This section determines the biaxial strain in its plane at which Bi3SbTe6 (single layer) has a minimum direct gap of 1.39 eV, to within 0.01 eV, using r2SCAN calculations in VASP. Only a fixed set of settings could be run, namely 0, +0.8, +1.6 and +3.2 %.

The first run, at +0.8 %, gave 1.32 eV. Too low a value and no indication of direction led to a second run, at +1.6 %, which yielded 1.28 eV. A linear estimate from the last two results puts the target near -0.60 %. I used the closest available setting, 0 %, which gave 1.40 eV. The result meets the target of 1.39 eV within the tolerance, which ended the search after three runs.